At which strain along [001] under uniaxial stress does the volume per atom of Ga2AsP (P-4m2) reach 21.473 Å³, within 0.006 Å³? We answer this with PET-OMat-S+D3(BJ) calculations in UPET 0.3.1. Keep in mind that runs exist for -0.5, 0, +0.5 and +1 % only.

The calculation at +0.5 % comes out at 21.547 Å³.
The current value is too high. We know that stretching a crystal usually gives it more volume. That points to -0.5 % as the next setting, and it gives 21.469 Å³.
The target is reached at -0.5 %, with 21.469 Å³. In total, two runs were made.